## Worked solution: matching the density of CoSbO3 (P4mm) by choice of pressure

Question: for which pressure is the density of CoSbO3 (P4mm) equal to 6.98 g/cm³, within 0.02 g/cm³? I settle it with calculations at the LAK level in VASP. Runs are only possible at 0, 3, 6 and 9 GPa.

I start at 0 GPa, which gives 6.67 g/cm³. 3 GPa is the next setting I try, because the value is too low and pressure raises the density. It yields 6.81 g/cm³. The straight line through the last two runs crosses the target at about 6.6 GPa. I therefore calculate at 6 GPa, the nearest setting, which yields 6.93 g/cm³. The result improved but is not there yet, so I continue in the same direction to 9 GPa, finding 7.05 g/cm³. Since 6 GPa and 9 GPa are adjacent settings whose results straddle the target of 6.98 g/cm³, and both fall outside the tolerance, no setting succeeds. I report 6 GPa as the closest, with 6.93 g/cm³, and an interpolated estimate of about 7.3 GPa.